The target is a transverse strain of -0.5 % for Ge3SnSe4 (Pm), within 0.1 %. The setting to vary is strain along [100] under uniaxial stress. Each run uses rev-vdW-DF2 in VASP. The settings at which a calculation may be performed are restricted to -2, -1, +1 and +2 %.

The first result is 0.3 %. It comes from the run at -1 %. So far the result was too high. It is known that a crystal that is stretched in one direction usually shrinks across it. That pointed to +1 % as the next setting. The run gave -0.3 %.

The last two runs give a straight line. That line hits the target at roughly +1.7 %. So the next run is at +2 %. It yields -0.6 %. This is within the tolerance. The search ends here.